### Selecting from crystals that contain magnesium by Young's modulus

This record asks which of 14 crystals that contain magnesium has a Young's modulus of 58.60 GPa, to within 6.00 GPa. The Young's modulus is calculated for one candidate at a time with SevenNet-0 in SevenNet. The table below lists the formation energy of each candidate, taken from earlier calculations.

```
candidate          formation energy (eV/atom)
Mg3ZnS2O2 (Cmmm)                       −1.455
Mg6InSn (P4/mmm)                       −0.094
MgZn3Se4 (R3m)                         −0.848
MgGeO2 (R-3m)                          −1.573
MgHfO3 (R-3)                           −3.213
MgAlGaSe4 (I-4)                        −0.902
Ca2MgAsN (P4/mmm)                      −1.007
Mg3SO2 (P-3m1)                         −2.083
Mg4GeSnO8 (P3m1)                       −2.210
MgZnHgTe3 (Cm)                         −0.511
Mg2TiGeO6 (R3)                         −2.523
Mg4SiGeO8 (I-4)                        −2.569
MgZn3Cd2O6 (R3)                        −1.497
MgZnCdO3 (Cm)                          −1.711
```

Among crystals that contain magnesium, a higher formation energy has mostly gone with a lower Young's modulus in earlier results. The search used this as a guide.

1. First candidate: Mg4GeSnO8, 96.36 GPa.
2. To bring the value down, a candidate with a higher formation energy is needed. MgGeO2, whose formation energy is −1.573 eV/atom, gives 113.41 GPa.
3. Contrary to the rule of thumb, MgGeO2 ended up further from the target. Evidently formation energy is not all that counts. The search goes on. As the result exceeds the target, the next candidate has a higher formation energy. MgZnHgTe3 (−0.511 eV/atom) yields 31.78 GPa.
4. Draw a straight line through the last two results. It reaches the target near a formation energy of −0.860 eV/atom. The closest remaining candidate is MgZn3Se4 (−0.848 eV/atom), and it gives 55.61 GPa.

That matches 58.60 GPa closely enough, so the search stops after four runs.